The task is to find the biaxial strain in the (0001) plane at which Hf2Se3S (P3m1) has a minimum direct gap of 1.559 eV, within 0.008 eV. I use r2SCAN+D3(BJ) in VASP 6.6.1 for the calculations. For this exercise, runs are possible at -3, -2, -1 and 0 % only.

At 0 %, the first result is 1.609 eV.

Too high on the first run, at a setting that cannot be pushed further: so the remaining candidates all lie on one side. The next run uses -2 % and gives 1.506 eV.

The linear estimate from the last two runs is about -1.0 %. I use -1 %, the nearest available setting, which gives 1.558 eV.

The result lies within the tolerance, so I am done after three runs.